**Adjusting the lattice parameter c of SiGe5 (P3m1) by varying the pressure**

At which pressure does the lattice parameter c of SiGe5 (P3m1) reach 9.729 Å, within 0.003 Å? This is answered by calculations with Tersoff in LAMMPS 22 Jul 2025. The possible settings for a run are limited to 0, 0.5, 1 and 1.5 GPa, so the answer has to be found among these values.

Starting at 0.5 GPa, the result is 9.709 Å.

So far the result is too low. It is known that pressure usually shortens the lattice parameters. The search therefore continues with 0 GPa, and the calculation returns 9.729 Å.

With this the target of 9.729 Å is met within the tolerance, and the search is complete.